I now ask what biaxial strain in the (001) plane brings the in-plane stress of Sr2HfMnO6 (P4/mmm) to -8.897 GPa, allowing a tolerance of 0.800 GPa. To find out, I carried out a series of PET-OMat-S calculations in UPET 0.3.1. Calculations are available only at the following settings: -2.4, -1.2, +1.2 and +2.4 %.

I started the search at +2.4 %, where the value comes out as 6.995 GPa. It is known that more stretching needs more tensile stress. With the current value too high, this points me towards -1.2 %, where the result is -4.213 GPa. The straight line through the previous two results meets the target near -2.7 %. I chose -2.4 % as the closest setting and obtained -8.963 GPa. The result falls within the tolerance, and three runs were enough to reach it.

Every run mentioned above is listed in the next table, in the sequence in which I carried them out.

```
strain (%),in-plane stress (GPa)
2.4,6.995
-1.2,-4.213
-2.4,-8.963
```